**Finding a target band gap in crystals of space group Immm**

This search covers 9 crystals of space group Immm. The target is a band gap of 8.727 eV, within 0.300 eV, and each candidate gets its own HSE06@PBE run in GPAW. Geometries were taken from an earlier relaxation with PBE. We already have the mean atomic mass for each crystal, listed below.

| candidate | mean atomic mass (u) |
|---|---|
| BaCa2F6 | 36.8 |
| Si2GeSnO8 | 31.3 |
| Ca3MgF8 | 24.7 |
| Mg6SiGe2 | 35.5 |
| Hf2SiGeO8 | 48.8 |
| Na2PtO2 | 54.6 |
| HfSi3O8 | 32.6 |
| YIn2N3 | 60.1 |
| Hf2GeSnO8 | 56.4 |

For crystals of space group Immm, those with a higher mean atomic mass mostly have a smaller band gap. We use this to choose the next candidate. For Na2PtO2, the first candidate, the band gap is 3.115 eV. Since the result is too low, the next candidate has a lower mean atomic mass: Si2GeSnO8, at 31.3 u, giving 4.044 eV. That falls short. A lower mean atomic mass should help, so we take Ca3MgF8 with 24.7 u. It yields 8.834 eV. This crystal fits, and the search is done after three runs.